Crystals of space group P6/mmm that contain gallium: identification of a crystal with a specified Young's modulus

Among 8 crystals of space group P6/mmm that contain gallium, a crystal with a Young's modulus of 132.4 GPa, within 4.0 GPa, was sought. The Young's modulus was calculated for one candidate at a time with PET-OMAD-S in UPET. Values of the formation energy from earlier calculations are collected below for all candidates.

```
candidate  formation energy (eV/atom)
BaSrGa10                      −0.2697
SrGa2Pt3                      −0.8556
SrGa2Ir3                      −0.4603
SrGa2Ag3                      −0.2722
SrGa2                         −0.5128
YGa2                          −0.7139
LaGa2                         −0.6419
SrGa2Au3                      −0.4790
```

Earlier results for crystals of space group P6/mmm that contain gallium show that those with a higher formation energy mostly have a lower Young's modulus. This trend guided the choice of candidates.

1. Starting with SrGa2Pt3, the Young's modulus comes out as 165.6 GPa.
2. To lower the result, a candidate with a higher formation energy was selected: YGa2, with −0.7139 eV/atom. It gives 130.1 GPa.

The result matches the target of 132.4 GPa within the tolerance, so this is the crystal sought.